To locate the biaxial strain in the (001) plane at which Al3Ag (C2/m) attains a volume per atom of 16.150 Å³ within 0.030 Å³, we performed PBEsol calculations in VASP at several settings. Within the present set of calculations, the setting can take only the values -1.6, -0.8, 0, +0.8 and +1.6 %, and values in between are not accessible.

Starting at 0 %, we obtain 16.254 Å³.

As the current result is too high and stretching a crystal usually gives it more volume, the search continues on the side this indicates, with -0.8 %. That run gives 16.144 Å³.

This lies within the tolerance around the target of 16.150 Å³, so the search ends here after two runs.

From interpolation between the runs, a value of exactly 16.150 Å³ corresponds to a setting of about -0.756 %.